Target electron affinity among films with (001) faces

One candidate at a time, PBE calculations in VASP give the electron affinity of 10 films with (001) faces, until one reaches 2.73 eV within 0.20 eV.

The table lists the mean nearest-neighbour distance of the candidates, taken from earlier calculations.

\begin{tabular}{lrrr}
\hline
candidate & crystal structure & film & mean nearest-neighbour distance (Å) \\
\hline
GeO2(001) & – & 11 Å, O at the surface & 1.739 \\
SrZrO3(001) & Pnma & 5.8 Å & 2.099 \\
YSc4N5(001) & I4/m & 6.9 Å & 2.224 \\
Ge3SO5(001) & – & 11 Å, S at the surface & 1.797 \\
TeO2(001) & P2\_12\_12\_1 & 17.6 Å & 1.892 \\
Ta3N5(001) & Cmcm & 15.5 Å & 1.978 \\
NaLuO2(001) & I4\_1/amd & 10.1 Å & 2.206 \\
LuN(001) & rock salt & 7.1 Å & 2.305 \\
ZrTiO4(001) & P2\_1 & 10.3 Å & 1.973 \\
NaSb(001) & P2\_1/c & 16.7 Å & 3.064 \\
\hline
\end{tabular}

Earlier results for films with (001) faces show that those with a larger mean nearest-neighbour distance mostly have a smaller electron affinity, which guides the choice.

The first candidate is YSc4N5(001), with an electron affinity of 3.14 eV. To lower the result, LuN(001) is chosen for its larger mean nearest-neighbour distance of 2.305 Å. It gives 2.86 eV. The result is within tolerance, and the search ends with this crystal after two runs.